## Which of the crystals that contain potassium reaches a target longitudinal speed of sound

Among 10 crystals that contain potassium, we look for a longitudinal speed of sound of 5.023 km/s within 0.100 km/s, computing each candidate with PET-MAD-S 1.6 in UPET. We start from the mean atomic mass, which is known for all candidates:

\begin{tabular}{lr}
\hline
candidate & mean atomic mass (u) \\
\hline
K2SnPbH6 (P4/mmm) & 41 \\
CsKClF (P4/mmm) & 57 \\
KMg2GaS4 (I-42m) & 36 \\
K3SI (R3) & 55 \\
KAgGeS3 (P2\_1) & 53 \\
K3AuSi4 (Pmmn) & 53 \\
K2AgBr3 (P-3m1) & 71 \\
KHBr2 (I4/mcm) & 50 \\
K3Mg2CdF9 (P-3m1) & 30 \\
KB6 (Pm-3m) & 15 \\
\hline
\end{tabular}

Among crystals that contain potassium, a higher mean atomic mass has mostly gone together with a lower longitudinal speed of sound in earlier results, and the search makes use of this. Candidate one is K2AgBr3, which yields 2.921 km/s. This is too low, so we take a crystal with a lower mean atomic mass next: CsKClF, whose mean atomic mass is 57 u. It gives 3.272 km/s. Since the result is too low, we go to a lower mean atomic mass: K2SnPbH6, at 41 u, gives 3.358 km/s. To raise the result, we pick K3Mg2CdF9, whose mean atomic mass is lower at 30 u. The calculation gives 5.860 km/s. From a linear estimate through the last two points, the target lies at a mean atomic mass of about 34 u. KMg2GaS4, at 36 u, comes closest and returns 5.030 km/s. The result lies within the tolerance. We take this crystal as the answer and end the search.